# Pressure needed for CaZn2O3 (P3m1) to reach a target volume per atom

Calculations with rigid-ion Morse in LAMMPS were run to find the pressure that brought the volume per atom of CaZn2O3 (P3m1) to 13.066 Å³ within 0.060 Å³. No runs could be made outside the settings 0, 3, 6 and 12 GPa.

Run one was done at 0 GPa and gave 13.709 Å³. It was known that pressure lowers the volume per atom. As the current value was too high, the search moved to 3 GPa, which gave 13.348 Å³. A linear estimate from the last two results put the target at about 5.3 GPa. The run was made at 6 GPa, the closest setting, and gave 13.038 Å³. That value lay within the tolerance, and the search was closed.

A complete log of the runs, in order of execution, follows.

| pressure (GPa) | volume per atom (Å³) |
|---|---|
| 0 | 13.709 |
| 3 | 13.348 |
| 6 | 13.038 |